**The mean nearest-neighbour distance of crystals of space group P4/mmm and the search for a target value**

This search looked for a crystal among 9 crystals of space group P4/mmm with a mean nearest-neighbour distance of 2.1128 Å, within 0.0400 Å. The mean nearest-neighbour distance was computed one candidate at a time, with SevenNet-0 in SevenNet. Before the search began, the mean atomic mass of each candidate was known. It is given below.

| candidate | mean atomic mass (u) |
|---|---|
| GaNiPt6 | 162.4 |
| CuRu | 82.3 |
| SiGePb4 | 154.9 |
| Sr2CoNiO5 | 41.4 |
| CsLaTi2O6 | 46.4 |
| AlIn | 70.9 |
| BaSrGe2O6 | 46.6 |
| LaNbSn2O6 | 56.5 |
| TaCo6W | 89.8 |

Earlier results showed a trend for crystals of space group P4/mmm: those with a higher mean atomic mass mostly had a larger mean nearest-neighbour distance. This guided which candidate was tried.

The first calculation was for CuRu, and the result was 2.5892 Å. To bring the value down, a candidate with a lower mean atomic mass was needed. The choice was Sr2CoNiO5, at 41.4 u, and its result was 2.0355 Å. A linear estimate from the last two results placed the target at a mean atomic mass of about 47.1 u. The nearest candidate left was BaSrGe2O6 (46.6 u), which gave 2.1092 Å. The result was within the tolerance, so this crystal was the one looked for.